The aim is to find which of 10 point defects in crystals that contain sulfur has a change in volume per atom of 4.00 %, within 0.20 %. The change in volume per atom is calculated for one candidate at a time with r2SCAN+D3(BJ) in VASP 6.6.1. The distance to the site's neighbours of each candidate is known from earlier calculations and is listed in the table below.

| candidate | crystal structure | defect | mean distance to neighbours (Å) |
|---|---|---|---|
| TaWS4 | P-6m2 | 6.25% Sb | 2.771 |
| WMo3Se2S6 | Cm | Bi-doped, cell of 24 atoms | 2.654 |
| ZrHf2Se4S2 | Cm | Br-doped, cell of 27 atoms | 2.813 |
| W3MoS8 | P-6m2 | Sb-doped, cell of 36 atoms | 2.772 |
| WMo3Se3S5 | Pm | As-doped, cell of 24 atoms | 2.530 |
| NbMoSeS3 | P3m1 | P-doped, cell of 24 atoms | 2.421 |
| TiSnSeS3 | P3m1 | Sb-doped, cell of 24 atoms | 2.877 |
| WS2 | P6_3/mmc | Sn-doped, cell of 24 atoms | 2.959 |
| Hf2SnS6 | P-3m1 | Br-doped, cell of 36 atoms | 2.771 |
| VSnSe2S2 | P-3m1 | Al-doped, cell of 24 atoms | 2.422 |

Among point defects in crystals that contain sulfur, a larger distance to the site's neighbours has mostly come with a larger change in volume per atom in earlier results. The search used this to decide which candidate to try.

We start with Sb-doped TiSnSeS3, which gives a change in volume per atom of 1.68 %.

This is too low, so a crystal with a larger distance to the site's neighbours is next: Sn-doped WS2, whose distance to the site's neighbours is 2.959 Å. It gives 3.94 %.

This crystal meets the target within the tolerance, which ended the search after two runs.